Among 11 crystals of space group P3m1, we want the one whose volume per atom lies within 0.4 Å³ of 21.2 Å³. We calculate the volume per atom for one candidate at a time with Stillinger-Weber, using LAMMPS 22 Jul 2025. The table below gives the known mean atomic mass of each candidate.

| candidate | mean atomic mass (u) |
|---|---|
| ZnCdHgTe3 | 126.86 |
| Zn2CdSe2S | 72.20 |
| Cd4Hg4Te7Se | 139.01 |
| Zn2CdTeS2 | 72.48 |
| Cd3Se2S | 87.87 |
| Hg3Se2S | 131.96 |
| Zn8SeS7 | 51.65 |
| Zn3HgS4 | 65.62 |
| Zn3Se2S | 64.36 |
| ZnCd5SeS5 | 72.23 |
| Zn3TeSeS | 72.46 |

We rely on a trend seen earlier for crystals of space group P3m1: where the mean atomic mass is higher, the volume per atom is mostly larger as well. This helps decide which candidate comes next. The calculation for Zn8SeS7, our first candidate, returns 20.2 Å³. The result falls short, so we pick Zn3HgS4, with a higher mean atomic mass of 65.62 u. Its result is 21.1 Å³. That meets the requirement, and this crystal is the one the search was after. The search took two runs.